The biaxial strain in the (001) plane at which the mean nearest-neighbour distance of AgMo (P4/mmm) attains 2.62 Å, within 0.01 Å, was located by means of AM05 calculations in SIESTA. Runs are available at -1.2, 0, +1.2 and +2.4 % and at no other settings.

We began at 0 %, which yielded 2.64 Å. The next setting, −1.2 %, was selected on physical grounds: the value so far was too high, and stretching a crystal usually moves its atoms apart. This run gave 2.61 Å. The result is within the tolerance, and no further runs were needed. In total the search took two runs. Interpolating the results, a value of exactly 2.62 Å would be expected at approximately −0.80 %.